Of 15 crystals that contain selenium, one was sought with a density of 3.8 g/cm³, within 0.2 g/cm³. The density was calculated candidate by candidate, using PBE in the unnamed plane-wave code.

Listed below is the mean atomic mass of each candidate, known in advance.

```
candidate   structure  mean atomic mass (u)
YbSe        rock salt                   126
Hf4TeSe2S5         Cm                    97
Pb4Te2SeS        Pmm2                   149
VMnB2Se6          R-3                    60
Te2Se              C2                   111
Hg4Te3Se        P-43m                   158
GaCuTeSe       P4/mmm                    85
MgMnSe2         P-4m2                    59
MgMnSe2           R3m                    59
LaScTa2Se8         Cm                    98
ZnHgTeSe         P3m1                   118
ZnSe         wurtzite                    72
Mg6Te2SeS3       P31m                    48
InCd2AgSe4         Cm                    95
ZnIn2Se4          I-4                    87
```

For crystals that contain selenium, earlier results showed mean atomic mass and density rising together: where the mean atomic mass was higher, the density was mostly higher as well. The candidates were chosen accordingly.

First candidate: ZnHgTeSe. Its density came out as 6.5 g/cm³. Result too high. Moved to a lower mean atomic mass with MgMnSe2 (P-4m2) (59 u): 3.8 g/cm³. That matched the target of 3.8 g/cm³ within the tolerance, and the search among crystals stopped here.